This search looks for the biaxial strain in the (100) plane that brings the mean nearest-neighbour distance of CoNi3Pt2 (Cm) to 2.505 Å within 0.001 Å. All runs use EAM in LAMMPS 22 Jul 2025. At present, the calculations can be carried out at 0, +0.8, +1.6 and +2.4 % only.

The first run, at 0 %, gives 2.514 Å. Starting from an end setting gave a result that is too high. The search therefore proceeds in the one direction left open, to +1.6 %, where the result is 2.505 Å. Being within the tolerance, this result concludes the search.